## Finding a target minimum direct gap among crystals that contain magnesium

This search goes through 10 crystals that contain magnesium, calculating the minimum direct gap of each in turn with HSEsol in the unnamed code, until one reaches 5.29 eV within 0.10 eV. Relaxation of the structures had been done with PBEsol ahead of these runs.

Known values of mean atomic mass for the candidates are as follows.

```
candidate   structure  mean atomic mass (u)
Mg2Zn2CdS5        R3m                  45.2
Mg3ZnO4         Pm-3m                  25.3
MgZnO2          P-4m2                  30.4
MgHgH3F          Amm2                  41.2
Mg3HgTeS3          Cm                  62.2
MgO         rock salt                  20.2
Mg2TiSnO6        Pmm2                  31.1
Mg4Se3S           R3m                  45.8
Mg5Zn2O7         C2/m                  26.0
MgTiO3            R-3                  24.0
```

Among crystals that contain magnesium, earlier results show that a higher mean atomic mass mostly goes with a smaller minimum direct gap, and the choice follows this. A first calculation, for Mg2TiSnO6, returns 3.80 eV. That is too low, so a crystal with a lower mean atomic mass is next: MgTiO3, whose mean atomic mass is 24.0 u. It gives 5.30 eV. With a result matching 5.29 eV, this crystal is the one looked for. It took two runs.